## Search over pressure for a target volume per atom of LiInO (P4/mmm)

It is to be determined at which pressure the volume per atom of LiInO (P4/mmm) is 12.18 Å³, with a tolerance of 0.06 Å³. LDA calculations in SIESTA are used for this. Calculations can be carried out only at the following settings: 0, 2.5, 5, 7.5 and 10 GPa.

A first run was made at 0 GPa, giving 12.83 Å³. With the value so far being too high, the search is moved towards 5 GPa, because pressure lowers the volume per atom. This run gives 12.14 Å³. This meets the target of 12.18 Å³: at 5 GPa, 12.14 Å³ was obtained, after two runs in all. The setting that would give exactly 12.18 Å³ is estimated at about 4.71 GPa by interpolation between the runs.